At which pressure does the density of Al6CuPt (P4/mmm) reach 6.34 g/cm³, within 0.03 g/cm³? This is answered with PBEsol calculations in VASP. The available settings are limited to 0, 3, 6 and 12 GPa.

The search begins at 0 GPa, with a result of 5.81 g/cm³.

Current result: too low. Because pressure raises the density, the search moves to 6 GPa. Result: 6.10 g/cm³.

The last two runs, joined by a straight line, put the target near 11.0 GPa. The run at 12 GPa, the closest setting available, gives 6.35 g/cm³.

This is within tolerance. The search ends.

Complete run log, in sequence:

| pressure (GPa) | density (g/cm³) |
|---|---|
| 0 | 5.81 |
| 6 | 6.10 |
| 12 | 6.35 |